The search covers 9 crystals that contain lanthanum for a formation energy of -0.598 eV/atom, within 0.100 eV/atom. Each candidate is run separately with PBE in VASP.

From earlier calculations, the candidates have the following volumes per atom:

| candidate | structure | volume per atom (Å³) |
|---|---|---|
| LaScAl2O6 | I-42m | 10.42 |
| LaAl3Ni | I4mm | 19.43 |
| La6Mg15Mn8C | Fm-3m | 23.07 |
| LaIn2Ni9 | P4/mbm | 14.01 |
| La2Mn2RhSi5 | Ibam | 17.30 |
| LaCoSO2 | Pmm2 | 15.17 |
| La2CuAgAs4 | P-4m2 | 21.98 |
| Rb2La2Sb2O | Imm2 | 33.15 |
| LaAlO3 | R-3c | 11.15 |

For crystals that contain lanthanum, earlier results suggest that the formation energy is mostly higher where the volume per atom is larger, so the choice follows the volume per atom.

First candidate: LaAlO3, with a formation energy of -3.318 eV/atom. The result is too low. Next comes La6Mg15Mn8C, whose volume per atom is larger (23.07 Å³). It gives 0.184 eV/atom. The linear estimate from the last two results is a volume per atom of about 20.41 Å³. The closest remaining candidate is LaAl3Ni, at 19.43 Å³: -0.562 eV/atom. This crystal is the one the search was looking for.